We calculate the volume per atom of CdCu4HgSn2Te8 (Amm2) with SOGGA in VASP at several values of the pressure until it equals 28.0 Å³ within 0.2 Å³. Only the settings 0, 2, 4 and 8 GPa are available for runs.

At 8 GPa: 26.0 Å³. Because pressure lowers the volume per atom, a value that is too low calls for 4 GPa. Result: 27.3 Å³. A linear estimate puts the target at about 1.8 GPa, so 2 GPa is next and gives 28.1 Å³. This meets the target: 2 GPa gives 28.1 Å³, after three runs.

Each run described so far appears below, first to last.

```
pressure (GPa),volume per atom (Å³)
8,26.0
4,27.3
2,28.1
```